Goal: a mean nearest-neighbour distance of 2.7649 Å for RuSn2 (I4/mcm), within 0.0010 Å, by varying the biaxial strain in the (100) plane. All runs use PBEsol in VASP. Runs are possible only at -1.6, -0.8, 0, +0.8 and +1.6 %.

Starting at 0 %, the result is 2.7757 Å. With the value too high, the search moves toward -1.6 % because stretching a crystal usually moves its atoms apart. That run gives 2.7535 Å. The linear estimate from the last two runs is about -0.78 %. The next run uses the nearest available setting, -0.8 %, and gives 2.7645 Å. With this result inside the tolerance, the search for 2.7649 Å is complete.